Finding the share of Ti replaced by V that gives Ti3Cr2N5 (C2/m) a chosen density

At which share of Ti replaced by V does the density of Ti3Cr2N5 (C2/m) equal 5.85 g/cm³, within 0.03 g/cm³? Calculations with PET-OMat-S in UPET 0.3.1 settle it. The search is limited to 0, 33.3, 66.7 and 100 %. Runs cannot be made at any other setting.

The first run is at 66.7 %. It gives 6.02 g/cm³.

The value is above the target. One run does not show which way to go. So a second run is made at 0 %, giving 5.69 g/cm³.

A straight line through the last two runs reaches the target at about 32 %. The nearest available setting is 33.3 %. It gives 5.83 g/cm³.

That is close enough to 5.85 g/cm³. No further runs are needed.